### Finding the pressure that gives Ge11Sn5 (P3m1) a target lattice parameter a

For Ge11Sn5 (P3m1), which pressure brings the lattice parameter a to 4.13 Å, within 0.01 Å? Each trial is a revPBE+D3(BJ) calculation in CP2K. The available settings are 0, 1, 2 and 3 GPa. There are no runs at any other setting.

The first calculation, at 0 GPa, yields 4.20 Å. The value so far is too high. Since pressure usually shortens the lattice parameters, the next setting to try is 1 GPa, on the side that this points to. It gives 4.18 Å. A linear estimate from the last two runs gives about 3.5 GPa. The closest available setting is 3 GPa, and it gives 4.13 Å. So 3 GPa is the answer, with 4.13 Å. We needed three runs.